The task: find, among 11 crystals of three elements, one with an effective electron mass of 0.62 mₑ, to within 0.02 mₑ. Each candidate is calculated separately with r2SCAN+rVV10 in VASP 6.6.1. Geometry: relaxed with PBEsol before the calculations shown here.

From earlier calculations, the band gap of each candidate is known:

| candidate | band gap (eV) |
|---|---|
| Cu2GeS3 (Cc) | 0.406 |
| LiTlI2 (P4/mmm) | 1.852 |
| InTlTe2 (I4/mcm) | 0.481 |
| AlGa5N6 (P3m1) | 2.554 |
| AlGa5P6 (P3m1) | 1.692 |
| ZrSO (P2_13) | 2.826 |
| HfSi3O8 (C2) | 5.587 |
| ScGa3O6 (P-3m1) | 2.992 |
| YAlO3 (R32) | 4.858 |
| PbZrO3 (P4mm) | 2.535 |
| Na2MnF4 (I4/mmm) | 2.011 |

Earlier results for crystals of three elements show that a larger band gap mostly goes with a larger effective electron mass. This guides the choice.

The first candidate is PbZrO3. Its effective electron mass comes out at 0.33 mₑ. Since the result is too low, we choose a crystal with a larger band gap. This is YAlO3, at 4.858 eV. Its result is 0.53 mₑ. The result is below the target. Next: a crystal with a larger band gap, namely HfSi3O8 (5.587 eV). Result: 0.61 mₑ. This crystal meets the target of 0.62 mₑ. The search ends after three runs.